The aim was to find which of 8 crystals with the spinel structure that contain sulfur has a density of 3.6 g/cm³, within 0.1 g/cm³. Candidates were calculated one after another using PET-MAD-S 1.6 in UPET.

The mean atomic mass of each candidate is already known and is listed below.

```
candidate  mean atomic mass (u)
In2CdS4                      67
FeNi2S4                      43
MgSc2S4                      35
MgIn2S4                      55
CoNi2S4                      44
In2CuS4                      60
Co2NiS4                      44
MgAl2S4                      30
```

Earlier results for crystals with the spinel structure that contain sulfur show that those with a higher mean atomic mass mostly have a higher density. This trend guides the choice of candidates.

We started with Co2NiS4, which gave 5.0 g/cm³.

The last result exceeded the target. We therefore moved to a lower mean atomic mass and calculated MgAl2S4 (30 u), obtaining 2.6 g/cm³.

A linear estimate based on the last two results points to a mean atomic mass of about 36 u. The next candidate was therefore MgSc2S4, at 35 u, which gave 2.7 g/cm³.

The last result fell short of the target. We therefore moved to a higher mean atomic mass and calculated FeNi2S4 (43 u), obtaining 4.9 g/cm³.

After four runs, no candidate met the search criterion. The values obtained, together with the selection rule, place the mean atomic mass of the sought crystal between 35 u and 43 u. No remaining untested crystal has a mean atomic mass in that range. The nearest value, 2.7 g/cm³, was obtained for MgSc2S4.